We want to find the pressure at which TiNiSn (half-Heusler) has a density of 7.614 g/cm³, give or take 0.020 g/cm³. To do so, we run calculations with r2SCAN in VASP. The calculations can only be carried out at a fixed set of settings, namely 0, 2.5, 5 and 7.5 GPa.

We begin at 0 GPa, which gives 7.256 g/cm³. With the current result too low, physics offers a clear hint: pressure raises the density. Following that hint, the search moves to 5 GPa, which gives 7.506 g/cm³. If the result changed in a straight line, the target would lie at about 7.2 GPa. The run at 7.5 GPa, the nearest available setting, gives 7.622 g/cm³. This result is within the tolerance, which brings the search to an end.

For reference, all the runs mentioned so far are collected here in the order they were made.

```
pressure (GPa),density (g/cm³)
0,7.256
5,7.506
7.5,7.622
```